At which pressure does the mean nearest-neighbour distance of Ta2CoRu (P4/mmm) come to 2.6215 Å, within 0.0020 Å? To answer this, SevenNet-l3i5 calculations are run in SevenNet at several settings. No run can be made at settings other than 0, 4, 8 and 12 GPa.

Starting at 4 GPa, the calculation returns 2.6460 Å. Because pressure usually brings the atoms closer together, and the value so far is too high, the workflow moves to 12 GPa. This run gives 2.6206 Å. That is close enough to the target of 2.6215 Å, and the search stops after two runs.